## Worked solution: matching the minimum direct gap of Ta2O5 (Pmmn) by choice of strain along [100] under uniaxial stress

Question: for which strain along [100] under uniaxial stress is the minimum direct gap of Ta2O5 (Pmmn) equal to 2.65 eV, within 0.01 eV? I settle it with calculations at the PBEsol level in GPAW 26.7.0. The settings available to me are -1, -0.5, 0, +0.5 and +1 %, and nothing in between.

The first run, at 0 %, gives 2.70 eV.

The value is above the target. To learn which direction lowers it, I run a second point at -1 % and get 2.75 eV.

I draw a straight line through the last two results. It meets the target near +1.00 %, so I run at +1 %, the closest setting, and get 2.66 eV.

That is close enough to the target of 2.65 eV, and I stop.

For reference, here are all the runs described above, in the order they were carried out.

| strain (%) | minimum direct gap (eV) |
|---|---|
| 0 | 2.70 |
| -1 | 2.75 |
| 1 | 2.66 |